Among 11 crystals that contain magnesium, which reaches a formation energy of −2.7713 eV/atom to within 0.1000 eV/atom? VASP 6.6.1 calculations with r2SCAN, one candidate at a time, will tell.

The table gives the known mean atomic mass of every candidate.

```
candidate     structure  mean atomic mass (u)
MgIn4CdTe8        F-43m                   115
Na3YMgSe4         P-43m                    55
MgIn2SnAs4         Aem2                    84
LuMgCuAs2          P3m1                    83
LiMgPdSn          F-43m                    64
MgGaCu2           I-4m2                    55
MgSc4ZnO8         F-43m                    28
Ca3MgO4            Cmmm                    26
MgSc2PbO6          Imm2                    42
Mg3Zn2Cd3Se8         Pm                    73
MgZn2CdO4            Pm                    41
```

Among crystals that contain magnesium, a higher mean atomic mass has mostly gone with a higher formation energy in earlier results, and the search uses this.

Starting with Na3YMgSe4, the formation energy comes out at −1.3506 eV/atom.

The value exceeds the target, so the next candidate has a lower mean atomic mass. Ca3MgO4, at 26 u, gives −3.1027 eV/atom.

A straight line through the last two results gives a target mean atomic mass of about 31 u. MgSc4ZnO8, at 28 u, is the closest one left and yields −3.4087 eV/atom.

MgSc4ZnO8 gives a result further from the target than its mean atomic mass would suggest. The mean atomic mass is not all that counts, and the search goes on. Since that is too low, MgSc2PbO6, with a higher mean atomic mass of 42 u, is next. Result: −2.7095 eV/atom.

MgSc2PbO6 reaches −2.7095 eV/atom, close enough to −2.7713 eV/atom, and the search ends after four runs.